### Search for the pressure that gives Bi2Te2S (R3m) a target lattice parameter a

At which pressure does Bi2Te2S (R3m) have a lattice parameter a of 4.152 Å? A deviation of up to 0.005 Å is accepted. The search uses LDA calculations run in CP2K. No runs can be made at settings other than 0, 1.5, 3 and 4.5 GPa.

At 0 GPa, the first run gives 4.249 Å. The last result was too high. It follows from physics that pressure usually shortens the lattice parameters. The search accordingly proceeds to 1.5 GPa. The run gives 4.215 Å.

Drawing a straight line through the last two runs puts the target at about 4.3 GPa. The run is made at 4.5 GPa, as close as possible. It gives 4.153 Å. The target of 4.152 Å is met within the tolerance. The search stops here.

All runs from this protocol are collected in the following table. They appear in the order of execution.

```
pressure (GPa)  a (Å)
0               4.249
1.5             4.215
4.5             4.153
```